# A target effective electron mass among crystals of space group P-3m1

We look among 9 crystals of space group P-3m1 for one whose effective electron mass is 0.312 mₑ, to within 0.007 mₑ. Each candidate is calculated separately with LDA in Quantum ESPRESSO. For every candidate, the minimum direct gap is available from earlier calculations. They are listed below.

```
candidate  minimum direct gap (eV)
SrMg2Sb2                     1.549
CaMg2Sb2                     1.402
CaCd2P2                      0.877
Na2PdC2                      0.760
CaZn2P2                      1.009
Na3LiS4                      1.201
Sc2GaN3                      1.908
CdPb2S3                      0.578
BaMg2Sb2                     1.551
```

Among crystals of space group P-3m1, a larger minimum direct gap has mostly gone with a larger effective electron mass in earlier results, so the search uses that. First candidate: Sc2GaN3. Its effective electron mass comes out at 0.375 mₑ. Since that is too high, we pick a crystal with a smaller minimum direct gap, namely BaMg2Sb2 at 1.551 eV. It gives 0.313 mₑ. This is the crystal that was sought, with a value matching 0.312 mₑ.